On the share of Hf replaced by Ti at which HfO2 (P4_2/nmc) attains a set mean nearest-neighbour distance

Target: a mean nearest-neighbour distance of 1.8849 Å for HfO2 (P4_2/nmc), within 0.0050 Å, reached by adjusting the share of Hf replaced by Ti. Each run is a PET-MAD-S 1.6 calculation in UPET. No settings other than 0, 25, 50, 75 and 100 % are available for runs.

A first run at 0 % gives 2.0568 Å. An extreme setting was used first and produced a result above the target. Only one side of the range is left to search. 50 % gave 1.8945 Å.

The direction was right, the step too short. The next run, at 100 %, gives 1.8815 Å. This is close enough to the target. The search was completed in three runs.